### The biaxial strain in the (0001) plane at which ZnSiN2 (R3m) reaches the wanted mean nearest-neighbour distance

To find the biaxial strain in the (0001) plane that gives ZnSiN2 (R3m) a mean nearest-neighbour distance of 1.7809 Å (within 0.0010 Å), I ran VASP with r2SCAN+D4 at several settings. The calculations can only be done at -1.5, -0.75, 0, +0.75 and +1.5 %, so those are the values to pick from.

First I tried 0 %. The result was 1.7707 Å. The value is too low. From physics, stretching a crystal usually moves its atoms apart. So the next run uses +0.75 %. The result is 1.7757 Å. A linear estimate from the last two runs puts the target near +1.53 %. I used +1.5 %, the closest setting available. The result was 1.7806 Å. This lies within the tolerance of the target. The search took three runs.